Screening crystals of three elements for a specified degree of spin polarisation near the Fermi level

Calculations with v2-sregTM in VASP 6.6.1 are used to find, among 10 crystals of three elements, one whose degree of spin polarisation near the Fermi level equals 73 % within 2 %. One candidate is calculated at a time. Structural relaxation was carried out separately, with PBEsol, before the properties were computed.

For every candidate, the mean atomic mass is available in advance, as shown here.

```
candidate  structure  mean atomic mass (u)
SrNiO2        P4/mmm                 44.58
Al2Fe4Co        R-3m                 48.04
MnCoGe      P6_3/mmc                 62.17
Fe2SiGe         P2_1                 53.10
Fe6CoGe       P4/mmm                 58.33
Fe6PtGe       P4/mmm                 75.35
MnPtGe      P6_3/mmc                107.55
SrCrO2        P4/mmm                 42.90
Mn2SiGe         P2_1                 52.65
MnAlCo2      Heusler                 49.95
```

For crystals of three elements, earlier results indicate that mean atomic mass and degree of spin polarisation near the Fermi level mostly move in opposite directions. Candidates with a higher mean atomic mass are therefore expected to have a lower degree of spin polarisation near the Fermi level. Calculated first, Mn2SiGe has a degree of spin polarisation near the Fermi level of 76 %. To bring the result down, a crystal with a higher mean atomic mass is chosen, namely Fe2SiGe at 53.10 u, and it yields 72 %. With this result the target of 73 % is met within the tolerance, and this crystal is therefore the answer.